Calculations with SIESTA at the PBEsol level are used to find the pressure at which MoP (WC type) has a lattice parameter c of 3.1661 Å ± 0.0010 Å. Calculations are available only at 0, 2, 4, 6 and 8 GPa.

Run 1: 8 GPa, result 3.1622 Å. The current value is too low. Since pressure usually shortens the lattice parameters, the next setting is 4 GPa, which gives 3.1713 Å.

The last two runs, joined by a straight line, give an estimate of 6.3 GPa. At 6 GPa, the nearest setting available, the result is 3.1667 Å. That lies within the tolerance, so no further runs are made.

The following table lists every run described above, in order of execution.

| pressure (GPa) | c (Å) |
|---|---|
| 8 | 3.1622 |
| 4 | 3.1713 |
| 6 | 3.1667 |